Target: a mean nearest-neighbour distance of 1.912 Å for ScZnAlO4 (R3m), tolerance 0.001 Å. Variable: biaxial strain in the (0001) plane. Calculations: PBEsol in VASP. Calculations can be carried out for -3, -2, -1 and 0 % only, and at no other setting.

Run 1 at 0 %: 1.926 Å. Stretching a crystal usually moves its atoms apart. With the value too high, this points to -1 % as the next setting. Result: 1.922 Å. Drawing a straight line through the last two points puts the target near -3.5 %. The run at -3 %, the closest available setting, gives 1.912 Å. This is within tolerance of the target, and the search ends.